# Thickness of a film with (11-20) faces as a control on the mean nearest-neighbour distance of Nb2CN (P-6m2)

The task is to find the thickness of a film with (11-20) faces at which the mean nearest-neighbour distance of Nb2CN (P-6m2) reaches 2.097 Å, within 0.002 Å, using PBEsol calculations in Quantum ESPRESSO. The available settings were limited to 4.5, 6, 7.4 and 8.9 Å.

The search begins at 8.9 Å, with a result of 2.138 Å. Starting at the edge of the range produced a result that was too high. The search therefore continues on the one remaining side with 6 Å, for which the calculation gives 2.103 Å. That step was in the right direction yet too small. Going further, to 4.5 Å, gives 2.096 Å. This is within the tolerance, and the search ends after three runs.